Determination of the pressure giving a set volume per atom for CaSbCN (R3m)

We seek the pressure that brings the volume per atom of CaSbCN (R3m) to 21.077 Å³, within 0.040 Å³, using MACE-MPA-0 calculations in MACE 0.3.16. Given: calculations can be carried out at 0, 0.5, 1 and 1.5 GPa and at no intermediate or further setting.

The first run is at 0 GPa and gives 21.912 Å³.

The value is too high. Given that pressure lowers the volume per atom, the appropriate next setting is 0.5 GPa. The run with 0.5 GPa gives 21.600 Å³.

By a straight line through the last two points, the target lies at about 1.34 GPa. Next run at 1.5 GPa, the nearest possible setting, gives 21.053 Å³.

The target is 21.077 Å³, and this result is within the tolerance. Total: three runs.

Summary of runs in the sequence carried out:

\begin{tabular}{lr}
\hline
pressure (GPa) & volume per atom (Å³) \\
\hline
0 & 21.912 \\
0.5 & 21.600 \\
1.5 & 21.053 \\
\hline
\end{tabular}